## Adjusting the biaxial strain in the (001) plane to obtain a chosen band gap for Al5Sb3As2 (I-4m2)

At which biaxial strain in the (001) plane does the band gap of Al5Sb3As2 (I-4m2) come to 1.400 eV, within 0.005 eV? This question is answered here with HSE06 calculations in VASP 6.6.1. The crystal structures used here had already been relaxed with PBEsol before these calculations were carried out. Only the settings 0, +0.5, +1 and +1.5 % were available for the runs.

Starting at 0 %, the calculation returns 1.504 eV. Run one used an end setting and came out too high. That leaves settings on one side only. Next is +0.5 %, which gives 1.501 eV. Since the last change moved the value the right way but not far enough, I went further to +1 %, where the result is 1.458 eV. A straight line through the last two runs reaches the target at about +1.67 %, so the next run was made at the nearest available setting, +1.5 %, which gives 1.401 eV. This is close enough to the target of 1.400 eV, so the search ended after four runs.